The aim is a phonon-limited hole mobility at 300 K of 208.63 cm²/(V s) for Zr2SN2 (P-3m1), within 3.00 cm²/(V s). The biaxial strain in the (0001) plane required is searched for with PBEsol in Quantum ESPRESSO 7.5. For the mobility, the bands were fitted to HSE06 in VASP, and the electron–phonon couplings come from a GGA in Quantum ESPRESSO. Calculations are available for -1.5, 0, +1.5 and +3 % only.

Starting at +1.5 %, a value of 185.76 cm²/(V s) is obtained. The value falls short of the target, but the direction of change cannot be told from a single run. A further run at +3 % gives 162.28 cm²/(V s). From the last two runs, a straight line suggests about 0.0 %. The closest setting available is 0 %, which yields 208.70 cm²/(V s). This is within the tolerance, and the search is ended.